At which biaxial strain in the (100) plane does YFe2B2 (I4/mmm) have a volume per atom of 11.7 Å³? We accept a deviation of 0.1 Å³. The calculations use PBE in VASP 6.6.1. Only the settings -4.5, -3, -1.5 and 0 % can be used for the runs.

We start at 0 %. The result is 12.3 Å³.

The current value is too high. Because stretching a crystal usually gives it more volume, the next setting is -3 %. This run gives 11.7 Å³. This is within the tolerance, so the search ends.